## On the biaxial strain in the (100) plane required for a target in-plane stress in Ti8N5 (P-4m2)

The aim is to find the biaxial strain in the (100) plane that brings the in-plane stress of Ti8N5 (P-4m2) to -6.88 GPa within 0.70 GPa, using PET-MAD-S 1.6 calculations performed in UPET 0.3.1. The available runs are restricted to the settings -1.5, -0.75, +0.75 and +1.5 %.

The initial run is made at +1.5 % and gives 6.03 GPa. As the current value is too high and more stretching needs more tensile stress, the search moves to -0.75 %. The result there is -3.42 GPa. From the last two runs, a linear estimate puts the target at approximately -1.57 %. The next run is therefore at -1.5 %, the nearest setting available, and gives -6.98 GPa. The result agrees with the target of -6.88 GPa within the tolerance, so no further run is needed.